**Control of the volume per atom of ZnAl2O4 (spinel) by pressure**

At which pressure does the volume per atom of ZnAl2O4 (spinel) reach 9.10 Å³, within 0.02 Å³? We answer this with rigid-ion Morse calculations in LAMMPS 22 Jul 2025. The accessible settings are restricted to 0, 3, 6 and 12 GPa.

At 12 GPa, the result is 8.89 Å³. Because pressure lowers the volume per atom, a value that is too low points to 3 GPa. It gives 9.20 Å³. A linear estimate from the last two runs points to about 5.9 GPa. We run the nearest setting, 6 GPa, and obtain 9.09 Å³. This meets the target of 9.10 Å³ within tolerance, ending the search after three runs.